Our aim was to tune the pressure until the change in volume per atom of SrCaZr2O6 (Imm2) came within 0.40 % of -7.57 %. All runs were done in LAMMPS with rigid-ion Morse. Our choice was restricted to the settings we could actually run, which were 5, 10, 15 and 20 GPa.

The run at 10 GPa comes out at -4.92 %. This is too high, and one run cannot tell us which way to go, so we tried 5 GPa next. It gives -2.65 %. From a straight line through the last two runs we expect the target at about 15.8 GPa. The nearest setting is 15 GPa, giving -6.91 %. The last step went the right way but not far enough, so we went on to 20 GPa. It gives -8.68 %. We could not find a setting that hits -7.57 % within the tolerance. It sits between the results of the neighbouring settings 15 GPa and 20 GPa. Of these, 15 GPa comes closest with -6.91 %. Drawing a straight line between them suggests the target would be reached at about 16.9 GPa.